## Tuning the mean nearest-neighbour distance of GaP (zinc blende) by strain along [110] under uniaxial stress

Which strain along [110] under uniaxial stress gives GaP (zinc blende) a mean nearest-neighbour distance of 2.3541 Å, within 0.0002 Å? Runs with PBEsol in VASP 6.6.1 settle it. The available settings are -2, -1, 0, +1 and +2 %, and no others can be run.

A run at +2 % yields 2.3547 Å. So far the result is too high. Because stretching a crystal usually moves its atoms apart, the search moves to 0 %, which gives 2.3535 Å.

A straight line through the last two runs reaches the target at about +1.0 %. The nearest available setting is +1 %, which gives 2.3542 Å. This is within the tolerance of the target, so the search ends.